At which thickness of a film with (100) faces does the ionisation energy of Pb3O4 (Pbam) reach 6.42 eV, within 0.01 eV? This was determined with r2SCAN calculations in the unnamed code. Runs are restricted to 6.8, 10.2, 13.6 and 17 Å.

A value of 6.27 eV is obtained in the first run, at 13.6 Å. Because the value is too low and one point alone gives no direction, the next run is placed at 10.2 Å. It yields 6.32 eV. Still short of the target, the search continues further on at 6.8 Å, where the result is 6.42 eV. The result meets the target of 6.42 eV within the tolerance, which ends the search.